For InAs (rock salt), which biaxial strain in the (111) plane gives a mean nearest-neighbour distance of 2.790 Å within 0.001 Å? Calculations with LDA in GPAW answer this. Results can be obtained only for -0.8, 0, +0.8 and +1.6 %.

First run, at 0 %: 2.797 Å. Current result: too high. From physics, stretching a crystal usually moves its atoms apart. So the search moves to −0.8 %. Result: 2.790 Å. The result is close enough to 2.790 Å. The search ends here, after two runs.